# Finding the strain along [110] under uniaxial stress that sets the lattice thermal conductivity at 300 K of SiC (zinc blende)

The lattice thermal conductivity at 300 K of SiC (zinc blende) should come to 459.9 W/(m K), give or take 2.0 W/(m K). We vary the strain along [110] under uniaxial stress and compute the lattice thermal conductivity at 300 K with PET-MAD-S 1.6 in UPET. The search is limited to -2, -1, 0, +1 and +2 %. Runs at other settings are not possible.

We start at +1 %. The result is 456.0 W/(m K). The value is too low, but the direction is not yet known. A second run at +2 % gives 437.4 W/(m K). That moved away from the target. The next run is on the other side, at −1 %. It gives 486.6 W/(m K). At −1 % and +1 % the value is on opposite sides of the target. A run at 0 % gives 464.3 W/(m K). We found no setting within the tolerance. The target of 459.9 W/(m K) lies between the values for 0 % and +1 %. Of these, +1 % is closer, at 456.0 W/(m K). Interpolating between the two gives roughly +0.5 %.